## Search among crystals that contain indium for a given bulk modulus

This search covers 11 crystals that contain indium. The target bulk modulus is 181.25 GPa, within 6.00 GPa. Candidates are calculated one after the other with PET-OMat-S+D3(BJ) in UPET. The candidates and their mean nearest-neighbour distance, as known from earlier calculations, are as follows.

| candidate | mean nearest-neighbour distance (Å) |
|---|---|
| Sr6AlInN6 (P-6) | 2.234 |
| YSc2InN4 (P2/m) | 2.277 |
| In4AsP2N (R3m) | 2.426 |
| GaIn3Se4 (Pm) | 2.590 |
| AlInSe3 (R3c) | 2.560 |
| In5As3P2 (C2) | 2.583 |
| GaIn2N3 (Immm) | 2.215 |
| Ga5InAs3P3 (P3m1) | 2.403 |
| InBiS3 (Cm) | 2.595 |
| Al3In3SbAs3P2 (P31m) | 2.490 |
| YScInN3 (Cmcm) | 2.280 |

Among crystals that contain indium, a larger mean nearest-neighbour distance mostly goes with a lower bulk modulus, according to earlier results. We use this to choose the next candidate.

AlInSe3 is calculated first. The bulk modulus is 69.49 GPa. This is too low. The next choice is YSc2InN4, whose mean nearest-neighbour distance is smaller, at 2.277 Å. It gives 183.94 GPa. This crystal is the one sought. The search ends.